# Volume per atom of GeSn5N8 (F-43m) as a function of strain along [001] under uniaxial stress

We look for the strain along [001] under uniaxial stress that brings the volume per atom of GeSn5N8 (F-43m) to 12.814 Å³ (tolerance 0.010 Å³), calculating with r2SCAN in VASP. Runs are only possible at the settings -3, -1.5, 0, +1.5 and +3 %.

At 0 %, the calculation gives 12.664 Å³. The current result is too low, and stretching a crystal usually gives it more volume. The search therefore moves to +3 % and obtains 12.817 Å³. This is within the tolerance, so the search ends. By interpolation, the setting for exactly 12.814 Å³ is about +2.94 %.